## Pressure as a means of setting the minimum direct gap of Si2GeSnO8 (Pm)

The following runs, performed with G0W0@PBE in VASP 6.6.1, seek the pressure that brings the minimum direct gap of Si2GeSnO8 (Pm) to 4.368 eV, with a tolerance of 0.020 eV. Relaxation of the crystal structures had been carried out beforehand with PBE. Calculations are available only at the following settings: 0, 2.5, 5 and 7.5 GPa.

The first run, at 0 GPa, gives 4.041 eV. At the extreme setting used first, the value was too low. This leaves only the settings on one side to be tried. The run at 5 GPa gives 4.369 eV. With this result inside the tolerance, the search is complete after two runs.